## Adjusting the biaxial strain in the (001) plane to set the minimum direct gap of BaSrZr2O6 (Amm2)

For BaSrZr2O6 (Amm2), we searched for the biaxial strain in the (001) plane yielding a minimum direct gap of 5.239 eV within 0.040 eV, with each run calculated at the HSE06@PBE level in GPAW 26.7.0. The crystal structures used in these calculations had previously been relaxed at the PBEsol level. Runs can be carried out only at 0, +1.2, +2.4 and +3.6 %, with no intermediate settings.

We began at 0 %, which yields 5.472 eV. With the first run placed at one end of the range of settings and its result too high, all remaining candidates lie on a single side. Among them, +2.4 % comes next, and it gives 5.173 eV. Since the target falls between the values at 0 % and +2.4 %, we chose +1.2 %, which lies in between, and obtained 5.359 eV. The search ends without a setting inside the tolerance. The neighbouring settings +1.2 % and +2.4 % give results on either side of 5.239 eV, and of these, +2.4 % is the closer, with 5.173 eV. Linear interpolation between the two gives about +2.0 % for the target.

All runs described above are summarised below, listed in the sequence in which they were performed.

```json
[
  {"strain (%)": 0, "minimum direct gap (eV)": 5.472},
  {"strain (%)": 2.4, "minimum direct gap (eV)": 5.173},
  {"strain (%)": 1.2, "minimum direct gap (eV)": 5.359}
]
```